Finding the biaxial strain in the (001) plane that gives Si2GeO6 (C2) a chosen band gap

We want the biaxial strain in the (001) plane that brings the band gap of Si2GeO6 (C2) to 4.623 eV, to within 0.007 eV. Calculations with PBE+D3(BJ) in CP2K 2026.2 are used to find it. The crystal structures were relaxed beforehand with PBE, a different method from the one used for these values. The workflow can run calculations only at -2, -1, 0, +1 and +2 %.

A first run at 0 % yields 4.699 eV. Since the result is too high and a single point says nothing about the direction, we add a run at +2 %, which gives 4.625 eV. That is close enough to 4.623 eV to fall within the tolerance, and the search stops after two runs.